### Searching crystals of space group R3m for a wanted maximum zone-centre phonon frequency without LO shift

Among 10 crystals of space group R3m, the one with a maximum zone-centre phonon frequency without LO shift of 531 cm⁻¹ is to be found, to within 20 cm⁻¹. The candidates are calculated one at a time in SevenNet with SevenNet-0. Before the search is started, the known values of bulk modulus for the candidates are listed, taken from earlier calculations.

```
candidate,bulk modulus (GPa)
LiMg2Cd3O8,80.27
NiSnSb2,49.85
TiMoCN,260.01
KVS2,50.94
AlInBiSb,35.75
Cu3AgPt,142.05
ZrHf2TiN4,271.75
YZnGaO4,147.81
Si4GeSn2,59.27
HfTaVC2,237.64
```

In earlier results for crystals of space group R3m, crystals with a higher bulk modulus mostly showed a higher maximum zone-centre phonon frequency without LO shift. Candidates are therefore picked with this trend in mind. The search is started with LiMg2Cd3O8. Its maximum zone-centre phonon frequency without LO shift comes out as 510 cm⁻¹. The value is too low. The next candidate is therefore Cu3AgPt, whose bulk modulus of 142.05 GPa is higher, and 228 cm⁻¹ is found for it. With Cu3AgPt, the search has moved away from the target, contrary to the rule of thumb. Bulk modulus is thus only a rough guide, and further candidates are tried. A higher bulk modulus should bring the value up, so TiMoCN is chosen, with 260.01 GPa. Its result is 518 cm⁻¹. This crystal is therefore the one that was looked for, and the search is complete.